**Adjustment of share of In replaced by Al to meet a lattice parameter b specification for GaIn2Te3 (C2/m)**

Target: a lattice parameter b of 4.3309 Å for GaIn2Te3 (C2/m), within 0.0100 Å. The setting varied is share of In replaced by Al, and the lattice parameter b is calculated with r2SCAN using VASP. Only the following settings can be checked: 0, 25, 50, 75 and 100 %.

Run 1 was made at 75 % and gave 4.1633 Å. Since the value is too low and the direction is not yet known, a second run was made at 100 %. It gives 4.1466 Å. Since the last step moved away from the target, the next run is at 50 %, on the opposite side. Result: 4.1653 Å. Right direction, but short of the target. Going on to 0 % gives 4.3580 Å. Between 0 % and 50 % the target is crossed. A run at 25 % gives 4.2921 Å. Result of the search: no setting found. The target, 4.3309 Å, falls between the values for the neighbouring settings 0 % and 25 %, and neither is close enough. 0 % is nearer, at 4.3580 Å. Interpolating linearly, the target would be reached at about 10 %.